Sought: the biaxial strain in the (001) plane that brings the band gap of MgAl2Se2S2 (I4_1md) to 1.618 eV, within 0.020 eV. Each run uses PBEsol in VASP. The choice is limited to 0, +1.2, +2.4 and +3.6 %, since calculations are possible at these settings and at no others.

Starting at 0 %, the result is 1.726 eV.

The first run used the setting at one end of the range, and its result was too high. Only settings on one side remain, so the next run used +2.4 %, which gave 1.489 eV.

A straight line through the last two runs reaches the target at about +1.1 %. The nearest available setting, +1.2 %, gives 1.613 eV.

This is within the tolerance. The search is complete after three runs.